## Tuning the volume per atom of FeCu6GeS8 (F-43m) by biaxial strain in the (001) plane

We run UPET 0.3.1 with PET-OMat-S at several values of the biaxial strain in the (001) plane until the volume per atom of FeCu6GeS8 (F-43m) lies within 0.02 Å³ of 17.98 Å³. Runs are possible only at -2.4, -1.6, -0.8 and 0 %, and the search therefore stays within this set.

At −1.6 %, the first calculation yields 17.75 Å³. The current value is too low. Since stretching a crystal usually gives it more volume, the search moves to 0 %, which gives 17.98 Å³. This is close enough to the target of 17.98 Å³, and the protocol ends after two runs.